For Co2CuPtO4 (P2/c), the goal is a lattice parameter a of 6.191 Å within 0.002 Å, and MACE-MPA-0 calculations in MACE are used to find the pressure that achieves it. Runs were possible at 0, 2, 4 and 6 GPa and at no other settings, which limits the question to these points.

At 0 GPa, the initial run gives 6.199 Å. The value so far was too high. Because pressure usually shortens the lattice parameters, the next run used 2 GPa, which gave 6.191 Å. That is close enough to the target of 6.191 Å, and the search is complete after two runs.